A target minimum direct gap among crystals that contain nitrogen

The task is to find, among 9 crystals that contain nitrogen, a crystal with a minimum direct gap of 3.586 eV, to within 0.200 eV. Each candidate is calculated separately with HSE06@PBE in GPAW. These calculations start from structures relaxed with PBE.

For guidance we use the mean atomic mass, which is known for all candidates:

| candidate | structure | mean atomic mass (u) |
|---|---|---|
| AlIn2N3 | P3m1 | 50 |
| Zr3N4 | Fd-3m | 47 |
| GaAl3N4 | Pm | 26 |
| GaAl3N4 | P3m1 | 26 |
| Si3N4 | P31c | 20 |
| Si3N4 | P6_3/m | 20 |
| Mg4SiGe2SnN8 | P1 | 31 |
| AlIn3N4 | P-43m | 53 |
| Ca3PN | Pm-3m | 33 |

Within crystals that contain nitrogen, earlier results show that the minimum direct gap is mostly smaller when the mean atomic mass is higher. Candidates are chosen with this in mind.

Starting with GaAl3N4 (P3m1), we get 4.508 eV. This is too high, so the next candidate has a higher mean atomic mass: Ca3PN, with 33 u. It gives 1.931 eV. A straight line through the last two results puts the target at a mean atomic mass of about 29 u. Of those left, Mg4SiGe2SnN8 comes nearest (31 u), and it gives 3.676 eV. This crystal is the one that was looked for, and the search ends.